## Selection from crystals of four elements by density

Calculations with r2SCAN in the unnamed code are performed on one candidate at a time to find which of 11 crystals of four elements has a density of 9.677 g/cm³, within 0.300 g/cm³. For all candidates the mean atomic mass is available beforehand, as given below.

| candidate | structure | mean atomic mass (u) |
|---|---|---|
| ZrTaAlC | P6_3mc | 77.79 |
| TaAlNiIr | P4mm | 114.71 |
| Al3GaAsP3 | Cm | 39.81 |
| BeCdHgSe3 | P3m1 | 93.15 |
| Sr2FeRuO6 | Fm-3m | 42.81 |
| AlGaIn2Se6 | R3 | 80.02 |
| ScZrAg5Hg | Amm2 | 109.52 |
| CaZr2SnO6 | P4/mmm | 43.72 |
| BeAl2SiP4 | I-42m | 26.87 |
| Lu2GaInO6 | P-6m2 | 63.05 |
| GaIn2As2N | P3m1 | 77.20 |

The choice of candidates was guided by earlier results for crystals of four elements, according to which those with a higher mean atomic mass mostly show a higher density. Calculation of Lu2GaInO6 as the first candidate yields 8.145 g/cm³. To raise the result, a crystal with a higher mean atomic mass is selected: ZrTaAlC (77.79 u). Its calculation yields 8.264 g/cm³. The value is too low, and BeCdHgSe3, having a higher mean atomic mass of 93.15 u, is therefore examined. It gives 6.202 g/cm³. Against the expected trend, BeCdHgSe3 gives a value further from the target. Evidently the mean atomic mass is not the sole factor, and further candidates are examined. To raise the result, a crystal with a higher mean atomic mass is selected: TaAlNiIr (114.71 u). Its calculation yields 13.794 g/cm³. A straight line through the last two results places the target at a mean atomic mass of about 103.02 u. Of the remaining candidates, ScZrAg5Hg comes nearest (109.52 u) and gives 9.602 g/cm³. This crystal is therefore the one that was sought, and the search was concluded after five runs.